Finding the strain along [0001] under uniaxial stress at which MgCdSn2O6 (R3) has the desired effective hole mass

Calculations with PBEsol, run in VASP 6.6.1, are used to find the strain along [0001] under uniaxial stress that gives MgCdSn2O6 (R3) an effective hole mass of 2.10 mₑ within 0.01 mₑ. The runs are restricted to the settings 0, +1.5, +3 and +4.5 %. Intermediate values cannot be computed.

The initial run at 0 % gives a value of 2.18 mₑ. Since the first run was made at an extreme setting and returned a value that was too high, the search can continue in one direction only. The next run used +3 % and gave 2.13 mₑ.

Drawing a straight line through the last two results places the target at about +4.8 %. The run is made at +4.5 %, the nearest setting, and gives 2.10 mₑ. This agrees with the target of 2.10 mₑ within the tolerance. The search stops.